Which of 13 crystals of three elements has an effective hole mass of 0.43 mₑ, within 0.10 mₑ? Candidates were calculated one at a time with mBJ in VASP 6.6.1. The structures used here came from an earlier relaxation with PBEsol. For each candidate the band gap was known from earlier calculations, as listed in the following table.

```json
[
  {"candidate": "Al4SbAs3", "structure": "R3m", "band gap (eV)": 1.3},
  {"candidate": "PbPS3", "structure": "P2_1/c", "band gap (eV)": 3.0},
  {"candidate": "AlBN2", "structure": "P3m1", "band gap (eV)": 5.7},
  {"candidate": "MgBeSe2", "structure": "P3m1", "band gap (eV)": 3.8},
  {"candidate": "AlIn2P3", "structure": "Cm", "band gap (eV)": 2.3},
  {"candidate": "LaScO3", "structure": "P-3m1", "band gap (eV)": 4.0},
  {"candidate": "ScBN2", "structure": "R3m", "band gap (eV)": 3.6},
  {"candidate": "Ge3SnO8", "structure": "C2/m", "band gap (eV)": 3.1},
  {"candidate": "Zn2GeO4", "structure": "spinel", "band gap (eV)": 3.5},
  {"candidate": "SiGe3O8", "structure": "R-3", "band gap (eV)": 3.2},
  {"candidate": "BeCdF4", "structure": "Cmmm", "band gap (eV)": 7.1},
  {"candidate": "MgTiO3", "structure": "R3c", "band gap (eV)": 4.3},
  {"candidate": "Ga2InSb3", "structure": "R3", "band gap (eV)": 0.3}
]
```

Previous results for crystals of three elements indicated that the effective hole mass mostly rose with the band gap, those with a larger band gap having a larger effective hole mass. The search followed this. For ScBN2, the first candidate, the effective hole mass came out as 3.16 mₑ. This was too high, so a crystal with a smaller band gap came next: Ga2InSb3, whose band gap was 0.3 eV. It gave 0.09 mₑ. A straight line through the last two results put the target at a band gap of about 0.7 eV. Of the candidates left, Al4SbAs3 came nearest, at 1.3 eV, and gave 0.31 mₑ. Drawing a straight line through the last two results gave a band gap of about 1.8 eV. AlIn2P3, at 2.3 eV, was closest among those left and gave 0.37 mₑ. The target was met by AlIn2P3, at 0.37 mₑ, after four runs.